We search for the biaxial strain in the (0001) plane that gives AlAgTe2 (P-3m1) a mean nearest-neighbour distance of 2.8852 Å within 0.0020 Å. The mean nearest-neighbour distance is calculated with PET-OMat-S in UPET. Only the settings -1.5, 0, +1.5 and +3 % are available for calculation.

The search starts at 0 %, which gives 2.8983 Å. The last result was too high. The relevant physical fact is that stretching a crystal usually moves its atoms apart. Accordingly, −1.5 % was chosen next. This run gave 2.8844 Å. This result matches the target of 2.8852 Å within the tolerance. The search ends here, after two runs.